Screening crystals that contain indium by maximum zone-centre phonon frequency without LO shift

Our target is a maximum zone-centre phonon frequency without LO shift of 286.51 cm⁻¹, with a tolerance of 10.00 cm⁻¹, somewhere among 10 crystals that contain indium. We calculate the candidates one by one with MACE-MPA-0 in MACE 0.3.16. Earlier calculations have already provided the bulk modulus of these candidates. They are listed here.

\begin{tabular}{lr}
\hline
candidate & bulk modulus (GPa) \\
\hline
LiInS2 (R3m) & 46.48 \\
Al3In3As4N2 (P3m1) & 72.67 \\
GaInCu2O4 (C2/m) & 126.07 \\
In3SbAsP (Pm) & 49.92 \\
MgIn2GeO6 (P-6m2) & 138.95 \\
Al4In2As5P (Cm) & 70.57 \\
Al2In5As5P2 (R3m) & 61.04 \\
ScIn2BiO6 (P-3m1) & 139.32 \\
In3As2P (Pmm2) & 58.27 \\
AlGaInSb3 (Cm) & 46.53 \\
\hline
\end{tabular}

To choose the next candidate, the workflow relies on earlier results for crystals that contain indium: in these, a higher bulk modulus mostly comes with a higher maximum zone-centre phonon frequency without LO shift.

1. The search begins with Al2In5As5P2, whose maximum zone-centre phonon frequency without LO shift is 333.75 cm⁻¹.
2. That is too high, so the next candidate has a lower bulk modulus: AlGaInSb3, with 46.53 GPa. It gives 285.56 cm⁻¹.

We have found a match in AlGaInSb3, at 285.56 cm⁻¹, after two runs.